# Finding a crystal with a target band gap among crystals that contain phosphorus

The task is to find which of 9 crystals that contain phosphorus has a band gap of 0.346 eV, within 0.040 eV. The band gap is calculated for one candidate at a time with PBEsol in CP2K 2026.2. Before these calculations, the structures had been relaxed with PBE. For every candidate, the mean atomic mass is known beforehand and given below.

| candidate | structure | mean atomic mass (u) |
|---|---|---|
| BP | zinc blende | 20.89 |
| Al5GaAsP5 | Pmm2 | 36.20 |
| GaInP2 | Pca2_1 | 61.62 |
| K4Na2Al2AsP3 | Cm | 35.35 |
| B3PN2 | Cmc2_1 | 15.24 |
| Al2SbP | Cm | 51.67 |
| InP | zinc blende | 72.90 |
| AlB3P4 | P-43m | 22.91 |
| YCoCuP2 | I-4m2 | 54.67 |

The search is guided by a trend seen in earlier results for crystals that contain phosphorus. Those with a higher mean atomic mass mostly have a smaller band gap.

We start with B3PN2, which gives 2.915 eV.

Too high, so we choose a higher mean atomic mass. The next candidate is InP (72.90 u), which gives 0.346 eV.

This is the crystal the search was looking for.